## The minimum direct gap of crystals that contain antimony: a screening study

We search 13 crystals that contain antimony for a crystal whose minimum direct gap is 0.578 eV to within 0.070 eV. Each candidate is calculated separately with PBE, using VASP 6.6.1.

From earlier calculations we already know the mean nearest-neighbour distance of every candidate, as the following table shows.

| candidate | structure | mean nearest-neighbour distance (Å) |
|---|---|---|
| Ag3Bi2SbS6 | P-3m1 | 2.797 |
| Cd2Sb2O7 | C2/m | 1.985 |
| BSbO4 | P3_121 | 1.554 |
| Cs2LiSbBr6 | Amm2 | 2.926 |
| Zr2SbAs3S12 | Pm | 2.259 |
| KNaNbSbO6 | Pmmm | 2.157 |
| Ga3BSb4N8 | Pm | 1.901 |
| VFeSb | half-Heusler | 2.508 |
| Sr2NbSbO6 | Pmm2 | 2.074 |
| Ca2SbPO6 | Fm-3m | 1.991 |
| Sb2Te2Se | Pm | 2.949 |
| B3SbP2 | Cc | 2.007 |
| Zr4Co4Sb3P | P-43m | 2.577 |

Earlier results for crystals that contain antimony show that those with a larger mean nearest-neighbour distance mostly have a smaller minimum direct gap, and we use this to guide the choice. First, Zr4Co4Sb3P is calculated, with a result of 1.256 eV. The result lies above the target, so we pick Sb2Te2Se, whose mean nearest-neighbour distance of 2.949 Å is larger. Its result is 0.297 eV. From a straight line through the two most recent results, the target corresponds to a mean nearest-neighbour distance of about 2.840 Å. The closest remaining crystal is Ag3Bi2SbS6 (2.797 Å), with a result of 0.783 eV. We next take Cs2LiSbBr6, whose mean nearest-neighbour distance of 2.926 Å is closest to the linear estimate of 2.861 Å from the last two results. It gives 0.566 eV. With this result inside the tolerance, the search stops here, after four runs.